A target volume per atom among crystals of space group P-42m that contain lead

The goal is a volume per atom of 23.755 Å³, with a tolerance of 1.000 Å³, among 8 crystals of space group P-42m that contain lead. We work through them one by one with PBE calculations in VASP. We start with the mean atomic mass, which is known for all of them.

```
candidate       mean atomic mass (u)
Si6SnPb                           62
Si14GePb                          42
GeSnPb14                         193
NaLaTi4Pb2O12                     48
NaSrLaTi4PbO12                    42
CdPtPb                           172
Si14SnPb                          45
GeSnPb6                          179
```

The choice is guided by earlier results for crystals of space group P-42m that contain lead, in which a higher mean atomic mass mostly came with a larger volume per atom.

We start with Si14GePb, and its volume per atom comes out at 21.615 Å³. The result is below the target, so we pick a crystal with a higher mean atomic mass, namely Si6SnPb at 62 u, and get 24.354 Å³. So this crystal is the match, and the search ends after two runs.